Aim: to find which of 10 crystals of three elements has a transverse speed of sound of 2.461 km/s, within 0.030 km/s. The transverse speed of sound is calculated with EAM in LAMMPS, one candidate at a time.

The candidates and their mean nearest-neighbour distance, as obtained in earlier calculations, are set out below.

| candidate | structure | mean nearest-neighbour distance (Å) |
|---|---|---|
| Ta8Ni3Pt | I4/m | 2.5603 |
| Co5NiPd | Cm | 2.4966 |
| FeCo2Pd | P4mm | 2.5121 |
| Fe5Ni2Pt3 | P4/mmm | 2.5248 |
| FeCoPd2 | Cmmm | 2.6425 |
| CoNiCu2 | Pmmm | 2.5137 |
| Pd5Pt3Mo4 | C2 | 2.7718 |
| Co5Ni2Pt3 | P3m1 | 2.5188 |
| AlCu2Ag | Pm | 2.6863 |
| NiCu9Pt2 | Cmmm | 2.5229 |

For crystals of three elements, previous results show that the transverse speed of sound is mostly lower where the mean nearest-neighbour distance is larger. The next candidate is chosen with this in mind.

The search starts with AlCu2Ag, which gives 2.068 km/s. Since the value lies below the target, Ta8Ni3Pt is chosen for its smaller mean nearest-neighbour distance of 2.5603 Å. Its result is 1.815 km/s. Deviation from the rule for Ta8Ni3Pt: result further from target. The mean nearest-neighbour distance is not all that counts. Search continued. Since the value lies below the target, Co5NiPd is chosen for its smaller mean nearest-neighbour distance of 2.4966 Å. Its result is 2.444 km/s. This is the crystal that was sought, and the search ends.